**The strain along [0001] under uniaxial stress at which RbBe2BO3F2 (R32) reaches a target volume per atom**

For RbBe2BO3F2 (R32), we search for the strain along [0001] under uniaxial stress that brings the volume per atom to 12.24 Å³. A result within 0.02 Å³ counts as a match. The method is PBEsol, and the program is VASP. The runs are limited to -3, -2, -1 and 0 %.

At 0 %, the first run gives 12.57 Å³. The result was too high, so the setting had to change. From physics, stretching a crystal usually gives it more volume. This points to -1 %, which gave 12.46 Å³. Fitting a straight line to the last two runs, we expect the target at about -3.0 %. We run at -3 %, as close as we can get. The result is 12.25 Å³. This result is within the tolerance. The search took three runs in total.